The mean nearest-neighbour distance of 14 crystals of space group Imm2 that contain nitrogen is calculated one candidate after another with r2SCAN in VASP, until one is within 0.020 Å of 2.241 Å. For all candidates the mean atomic mass is known in advance. The values are:

| candidate | mean atomic mass (u) |
|---|---|
| AlIn2AsN2 | 59.93 |
| TaMoN2 | 76.23 |
| Hf2Ti2MoN5 | 61.87 |
| HfTiNbN3 | 60.21 |
| Ga5Sb4N | 84.97 |
| In3AsPN | 77.39 |
| AlB3P2N2 | 18.67 |
| ZrTiNbN3 | 45.67 |
| Hf2TaNb2N5 | 79.38 |
| YSc2AlInN5 | 39.07 |
| Hf2NbCN2 | 81.65 |
| ZrNb2CN2 | 52.84 |
| CaGe6N8 | 39.19 |
| YGa3InN5 | 48.29 |

For crystals of space group Imm2 that contain nitrogen, earlier results indicate that the mean nearest-neighbour distance is mostly larger when the mean atomic mass is higher. This rule guided the next choice.

1. For the first candidate, CaGe6N8, the result is 1.866 Å.
2. Too low a value calls for a higher mean atomic mass. The next candidate, Hf2TaNb2N5 with 79.38 u, gives 2.202 Å.
3. A straight line through the last two results puts the target at a mean atomic mass of about 84.04 u. Of the crystals left, Ga5Sb4N comes nearest, at 84.97 u, and gives 2.385 Å.
4. From the last two results, a linear estimate gives roughly 80.57 u for the mean atomic mass. The candidate left that comes nearest is Hf2NbCN2 (81.65 u). It gives 2.228 Å.

The result matches the target of 2.241 Å, so this is the crystal sought. The search took four runs.